Picking a crystal by its change in volume per atom from point defects in crystals that contain selenium

Among 10 point defects in crystals that contain selenium, we want one whose change in volume per atom comes to -0.6 %, within 0.1 %. The calculations use SevenNet-l3i5+D3(BJ) in SevenNet, one candidate at a time.

Each candidate's distance to the site's neighbours is known from earlier calculations, as shown in this table:

\begin{tabular}{lrrr}
\hline
candidate & crystal structure & defect & mean distance to neighbours (Å) \\
\hline
Sn4Se3S5 & Pm & Cl-doped, cell of 24 atoms & 2.79 \\
CdCu2SiSe4 & I-4 & Bi-doped, cell of 32 atoms & 2.81 \\
WSe2 & P6\_3/mmc & P-doped, cell of 24 atoms & 2.42 \\
Cd3SeS2 & P3m1 & Mn-doped, cell of 36 atoms & 2.52 \\
W2Mo2Se7S & Pm & As-doped, cell of 24 atoms & 2.54 \\
Ga3InTeSe3 & P3m1 & Cl-doped, cell of 32 atoms & 2.63 \\
Zr2Hf3Se7S3 & P3m1 & Cl-doped, cell of 45 atoms & 2.69 \\
HfSnSeS3 & P3m1 & As-doped, cell of 24 atoms & 2.67 \\
In4Se3S & P3m1 & 25\% Pb, +1\% biaxial strain in the (0001) plane & 2.92 \\
Mo4Te4Se3S & P3m1 & Bi-doped, cell of 36 atoms & 2.89 \\
\hline
\end{tabular}

To choose well, we use what earlier results show for point defects in crystals that contain selenium, namely that a larger distance to the site's neighbours mostly comes with a larger change in volume per atom. First we calculate Bi-doped Mo4Te4Se3S and get a change in volume per atom of 0.7 %. We are above the target, which points to a smaller distance to the site's neighbours. The next candidate is Cl-doped Ga3InTeSe3, with a distance to the site's neighbours of 2.63 Å, and it gives 1.0 %. Here the rule of thumb fails, since Cl-doped Ga3InTeSe3 gives a value further from the target. The distance to the site's neighbours is not all that matters, so we keep searching. We are above the target, which points to a smaller distance to the site's neighbours. The next candidate is P-doped WSe2, with a distance to the site's neighbours of 2.42 Å, and it gives -0.5 %. That is the crystal we wanted. The search ends here.